The formation energy of 13 crystals that contain boron is calculated one candidate at a time, with PBE in SIESTA, until one reaches -0.95 eV/atom within 0.05 eV/atom.

For each candidate, the volume per atom from earlier calculations is:

```
candidate,volume per atom (Å³)
InBAsP (Pmm2),19.813
ScB2 (P6/mmm),10.055
InBN2 (R3m),10.906
LiAgSi2B2 (P-3m1),13.831
B6PN5 (P31m),6.938
In2B5P7 (R3m),15.492
K2ZrAlBO6 (R3m),14.505
Ga3InB (Pm-3m),18.730
NbB2 (P6/mmm),9.298
BNO2 (Pmm2),9.370
ScBN2 (P-4m2),9.854
InB3P4 (R3m),15.353
Ga6Si2B (P-62m),16.808
```

Among crystals that contain boron, those with a larger volume per atom have mostly had a higher formation energy in earlier results, and the search uses this.

The search starts with InBN2, which gives 0.04 eV/atom. This is too high, so the next candidate has a smaller volume per atom: B6PN5, with 6.938 Å³. It gives -0.95 eV/atom. After two runs, B6PN5 meets the target with -0.95 eV/atom.